Aim: find the biaxial strain in the (10-10) plane at which Mg2TiSiO6 (R3) has a volume per atom of 9.358 Å³, within 0.020 Å³. The runs use r2SCAN in VASP 6.6.1. Worth bearing in mind that runs are limited to -1.6, -0.8, 0, +0.8 and +1.6 %.

Starting at -1.6 %, the result is 9.248 Å³. 0 % was chosen next because stretching a crystal usually gives it more volume and the last value was too low. It comes out at 9.450 Å³. The last two runs, joined by a straight line, point to roughly -0.73 %. Running at -0.8 %, the nearest available, gives 9.348 Å³. That is near enough to 9.358 Å³. Search finished after three runs.